### Selecting from lead-doped crystals by substitution energy

Among 14 lead-doped crystals, a crystal with a substitution energy of 4.13 eV, within 0.30 eV, was sought. Candidates were calculated one after another with PBE in Quantum ESPRESSO 7.5. Values of the distance to the site's neighbours for all candidates came from earlier calculations and are shown below.

```
candidate  crystal structure                                                             defect  mean distance to neighbours (Å)
ScAlN2                  C2/m                                         Pb-doped, cell of 24 atoms                            2.390
Al2PN                   P3m1                                         Pb-doped, cell of 36 atoms                            2.584
SnP                    P-3m1                                         Pb-doped, cell of 36 atoms                            2.791
RuSbAs                Pmn2_1  Pb-doped, −1% biaxial strain in the (010) plane, cell of 24 atoms                            2.730
ZrHfCN                P4/mmm                                         Pb-doped, cell of 32 atoms                            2.484
InCuSeS                 P3m1                                         Pb-doped, cell of 36 atoms                            2.905
CaAlF5                  C2/c                                         Pb-doped, cell of 28 atoms                            2.238
CaPd2Ge2              I4/mmm                                         Pb-doped, cell of 25 atoms                            2.814
Ga2InN3                 P3m1                                         Pb-doped, cell of 36 atoms                            2.236
AlGaO3                   R-3                                         Pb-doped, cell of 40 atoms                            2.273
Al4AsP3                 Amm2                                         Pb-doped, cell of 32 atoms                            2.714
Ti3Sb                  Pm-3n                                         Pb-doped, cell of 32 atoms                            2.974
TiAs                P6_3/mmc                                         Pb-doped, cell of 32 atoms                            2.829
GaInP2                  P3m1                                         Pb-doped, cell of 36 atoms                            2.668
```

Earlier results for lead-doped crystals showed that those with a larger distance to the site's neighbours mostly had a lower substitution energy, and this guided the choice of candidates. First, Pb-doped AlGaO3 was calculated, with a result of 7.68 eV. The result was too high. A candidate with a larger distance to the site's neighbours was therefore chosen, Pb-doped GaInP2 at 2.668 Å, and it gave 1.46 eV. The last two results, joined by a straight line, pointed to a distance to the site's neighbours of about 2.498 Å. The nearest remaining candidate, Pb-doped ZrHfCN with 2.484 Å, gave 6.94 eV. A straight line through the last two results placed the target at a distance to the site's neighbours of about 2.578 Å. Of the remaining candidates, Pb-doped Al2PN came nearest, with 2.584 Å, and gave 1.85 eV. The closest value obtained was 1.85 eV, for Pb-doped Al2PN. The results up to that point, read together with the rule used to choose candidates, indicated that the wanted crystal would have a distance to the site's neighbours between 2.484 Å and 2.584 Å. Because no remaining candidate had a distance to the site's neighbours within that range, the search was concluded after four runs without a match.